### Mean nearest-neighbour distance of Ti4Nb4C5 (Cm) as a function of biaxial strain in the (001) plane

The aim is to find the biaxial strain in the (001) plane at which the mean nearest-neighbour distance of Ti4Nb4C5 (Cm) reaches 2.1326 Å, within 0.0008 Å. This is determined by calculations with PBEsol in VASP 6.6.1. The admissible settings for a run are limited to 0, +1.2, +2.4 and +3.6 %.

The first run, at 0 %, gives 2.1220 Å. At this stage the result was too low. It is known that stretching a crystal usually moves its atoms apart. Accordingly, the search moved to +2.4 %, where the calculated value was 2.1329 Å. As this is within the tolerance of the target value, no further runs were made. The search required two runs. An interpolation between the runs gives about +2.33 % for exactly 2.1326 Å.